The target is a band gap of 5.66 eV, within 0.20 eV, among 11 crystals that contain lutetium. Each candidate's band gap is calculated in turn with PBE0 in VASP. These values rest on structures relaxed with PBEsol.

The table gives the known mean atomic mass of each candidate.

| candidate | mean atomic mass (u) |
|---|---|
| Lu2GaInO6 (R3) | 63.05 |
| Lu4ScAl2GaO12 (R3) | 53.03 |
| Lu3GaO6 (R3) | 69.06 |
| LuAsO4 (I4_1/amd) | 52.31 |
| LuPtSb (half-Heusler) | 163.94 |
| LuVO4 (I4_1/a) | 48.32 |
| LuNiP (half-Heusler) | 88.21 |
| LuScO3 (R3m) | 53.58 |
| LuNbPb2O6 (Fm-3m) | 77.83 |
| LuF3 (ReO3 type) | 57.99 |
| Lu3TaO7 (C222_1) | 74.35 |

Earlier results for crystals that contain lutetium show that those with a higher mean atomic mass mostly have a smaller band gap. I used this to choose the candidates. For LuF3, the first candidate, the result is 9.71 eV. That is too high, so the next candidate has a higher mean atomic mass: LuNiP, at 88.21 u. It gives 1.59 eV. A straight line through the last two results puts the target at a mean atomic mass of about 73.06 u. Of those left, Lu3TaO7 comes nearest (74.35 u), and it gives 5.70 eV. This is the crystal I was looking for, so the search ends here.